The aim was to find, among 14 crystals that contain zinc, one whose band gap is 3.402 eV to within 0.200 eV, calculating candidates one after another with PBE0@PBE in GPAW 26.7.0. Before the calculations, the structures were relaxed with a different method, LDA. The candidates and their known mean atomic mass are as follows.

| candidate | structure | mean atomic mass (u) |
|---|---|---|
| ZnCdHgS3 | Imm2 | 79.09 |
| ZnCd2Te2S | Imm2 | 96.24 |
| MgZn2S3 | Cc | 41.87 |
| Zn2SeS | R3m | 60.45 |
| ZnS | zinc blende | 48.72 |
| ZnO | wurtzite | 40.69 |
| CsZnBAs2O8 | P-1 | 37.46 |
| Zn5CdHg2S8 | Pm | 68.56 |
| CsZnBAsPO8 | P1 | 34.08 |
| ZnSnO3 | R-3 | 46.42 |
| ZnCdSn2O6 | R3 | 51.12 |
| InGaZnO4 | R3m | 44.85 |
| ZnCd5Te6 | P3m1 | 116.09 |
| Zn2Al3GaO8 | Cm | 29.24 |

Among crystals that contain zinc, a higher mean atomic mass has mostly gone with a smaller band gap in earlier results, and this guides which candidate to try.

1. Starting with CsZnBAsPO8, we obtain 7.002 eV.
2. Too high, so a higher mean atomic mass was needed next. ZnCd2Te2S, with a mean atomic mass of 96.24 u, yields 2.140 eV.
3. A straight line through the last two results puts the target at a mean atomic mass of about 80.11 u. Of the remaining candidates, ZnCdHgS3 (79.09 u) comes nearest, and it gives 2.424 eV.
4. Since the result is too low, we chose Zn2SeS, whose mean atomic mass is lower at 60.45 u, and obtained 3.469 eV.

That is close enough to the target, 3.402 eV, and the search ends with this crystal after four runs.